Goal: among 11 crystals with the half-Heusler structure, find one with a maximum zone-centre phonon frequency without LO shift of 273.69 cm⁻¹, within 9.00 cm⁻¹. Maximum zone-centre phonon frequency without LO shift is calculated one candidate at a time with r2SCAN in VASP 6.6.1. For each candidate, volume per atom is already known from earlier calculations:

```json
[
  {"candidate": "CoPtSi", "volume per atom (Å³)": 13.62},
  {"candidate": "MnAuSi", "volume per atom (Å³)": 17.89},
  {"candidate": "TaFeSb", "volume per atom (Å³)": 17.26},
  {"candidate": "IrMoSi", "volume per atom (Å³)": 16.52},
  {"candidate": "InNiBi", "volume per atom (Å³)": 21.69},
  {"candidate": "HfCoBi", "volume per atom (Å³)": 19.33},
  {"candidate": "CsNaSe", "volume per atom (Å³)": 40.68},
  {"candidate": "CsRbO", "volume per atom (Å³)": 28.39},
  {"candidate": "PtIrSi", "volume per atom (Å³)": 14.98},
  {"candidate": "ScNiAs", "volume per atom (Å³)": 16.25},
  {"candidate": "ScNiBi", "volume per atom (Å³)": 20.02}
]
```

Earlier results for crystals with the half-Heusler structure show that a larger volume per atom mostly comes with a lower maximum zone-centre phonon frequency without LO shift. This guides the choice of candidate.

Run 1, HfCoBi: 219.38 cm⁻¹. Result too low. Next candidate PtIrSi, volume per atom 14.98 Å³, smaller than before. Result 367.44 cm⁻¹. The last two points, joined by a straight line, reach the target at volume per atom ≈ 17.73 Å³. Next MnAuSi (17.89 Å³): 224.91 cm⁻¹. This lies below the target. A crystal with a smaller volume per atom is tried next: ScNiAs, at 16.25 Å³. The result is 267.07 cm⁻¹. Match found after four runs: this is the crystal that was sought.